Adjusting pressure to reach a set lattice parameter b for CsKCr4As4 (C2/m)

Runs with PBE in VASP are used to locate the pressure at which the lattice parameter b of CsKCr4As4 (C2/m) equals 3.7556 Å, within 0.0020 Å. The calculations can be done at 0, 1, 2, 3 and 4 GPa and at no other settings.

Run 1, at 0 GPa, gives 3.7904 Å. Current value: too high. Since pressure usually shortens the lattice parameters, the next setting is 1 GPa. Result: 3.7814 Å. A straight line through the last two runs reaches the target at about 3.9 GPa. Nearest available setting 4 GPa: 3.7556 Å. That meets the target 3.7556 Å within tolerance. Search stopped after three runs.

For reference, the full sequence of runs is tabulated below.

| pressure (GPa) | b (Å) |
|---|---|
| 0 | 3.7904 |
| 1 | 3.7814 |
| 4 | 3.7556 |